## Adjusting biaxial strain in the (110) plane to reach a target mean nearest-neighbour distance for FeCoMo4B4 (P4/m)

The task is to find the biaxial strain in the (110) plane at which FeCoMo4B4 (P4/m) has a mean nearest-neighbour distance of 2.120 Å, to within 0.001 Å. I use PBE in GPAW for the runs. The workflow only runs at a fixed set of settings, so I can choose among -2, -1, 0, +1 and +2 % and no other values.

The first run, at +1 %, gives 2.126 Å. The value so far is too high. Since stretching a crystal usually moves its atoms apart, I moved to −1 %, which gave 2.112 Å. A straight line through the last two runs reaches the target at about +0.1 %. The nearest available setting is 0 %, which gives 2.121 Å. With that, the target is met and no further runs are needed.